For BiVO4 (I4_1/a), the strain along [110] under uniaxial stress is to be found at which the uniaxial stress equals -0.9 GPa to within 0.2 GPa. The question is answered by calculations with SevenNet-l3i5, using SevenNet. No settings other than -1.5, -0.75, +0.75 and +1.5 % were considered in the calculations.

The value obtained in the first run, at +1.5 %, is 1.9 GPa. The next run used +0.75 %, which gave 1.0 GPa. This setting was chosen on the side indicated by physics, since more stretching needs more tensile stress and the preceding value was too high. The target is estimated at about -0.83 % by a straight line through the two latest runs. The nearest setting that can be used is -0.75 %, and it gives -1.0 GPa. This value lies within the tolerance, so the search was concluded after three runs.